### Which of the crystals of space group P-31m meets a target longitudinal speed of sound?

The aim is to identify, from 13 crystals of space group P-31m, a crystal whose longitudinal speed of sound equals 5.651 km/s with a tolerance of 0.200 km/s. Candidates are calculated one after another with PBEsol in the unnamed code. Earlier calculations provide the volume per atom for every candidate, as summarised in the following table.

```
candidate	volume per atom (Å³)
Ta6CN2	13.255
Ag2Pd7	14.964
W2C	12.331
Mo2N	11.969
Mn2ZnO6	9.492
Ti6NO2	11.847
Mn2FeC6N6	12.900
ZrGe2O6	10.471
Ni2Rh7	12.919
MgNi5Te6	18.854
MgSn2Br6	30.665
Co7Ni2	10.397
Ni2Cu7	11.045
```

Previous results for crystals of space group P-31m reveal an inverse correlation: those with a larger volume per atom mostly exhibit a lower longitudinal speed of sound. This informs the order of evaluation.

The initial calculation, for Co7Ni2, returns a longitudinal speed of sound of 6.525 km/s. With the value too high, a larger volume per atom is sought, and Ta6CN2 (13.255 Å³) is selected. It returns 5.601 km/s. Agreement with 5.651 km/s is achieved within the tolerance, identifying this crystal as the one sought.